The question is simple to state: what strain along [11-20] under uniaxial stress gives HgCdTe2 (P3m1) a volume per atom of 34.32 Å³, to within 0.02 Å³? Calculations with PET-OMAD-S in UPET provide the answer. The settings at which I am able to carry out runs are -3, -2, -1 and 0 %.

The first run, at -2 %, gives 34.21 Å³. My result is too low at this point. Since stretching a crystal usually gives it more volume, the next setting should be 0 %. It gives 34.43 Å³. Fitting a straight line through the two latest runs, I estimate -1.0 %. At -1 %, the closest setting available, the value is 34.33 Å³. This is within the tolerance, so the search ends here.